**Which of the crystals that contain tin has the wanted maximum zone-centre phonon frequency without LO shift**

Using LDA in SIESTA 5.4.2, we calculate the maximum zone-centre phonon frequency without LO shift of 12 crystals that contain tin one at a time until one reaches 128 cm⁻¹, within 30 cm⁻¹.

Each candidate's mean atomic mass is known already. These values are listed below.

| candidate | mean atomic mass (u) |
|---|---|
| CuAuSn (I4/mmm) | 126.4 |
| SnS (R3m) | 75.4 |
| SnSiO4 (P321) | 35.1 |
| SnPb2Se3 (Immm) | 128.3 |
| Sr2ZrSnO6 (C2/m) | 48.1 |
| ScGe4Sn3 (Pm-3m) | 86.5 |
| Cs2Sn2Br3Cl3 (Cm) | 84.9 |
| SnTe (rock salt) | 123.2 |
| SnPb2S3 (Immm) | 104.9 |
| TiFe2Sn (Heusler) | 69.6 |
| Ca3SnSe (Pm-3m) | 63.6 |
| CuAuSn2 (Pmma) | 124.5 |

Within crystals that contain tin, those with a higher mean atomic mass have in earlier results mostly shown a lower maximum zone-centre phonon frequency without LO shift, so the mean atomic mass serves as a guide when choosing among the candidates.

We start with SnSiO4 and obtain a maximum zone-centre phonon frequency without LO shift of 1173 cm⁻¹. The value is too high. A higher mean atomic mass should help, so we take SnPb2Se3, whose mean atomic mass is 128.3 u, and obtain 141 cm⁻¹. This is the crystal we were looking for, so the search ends here after two runs.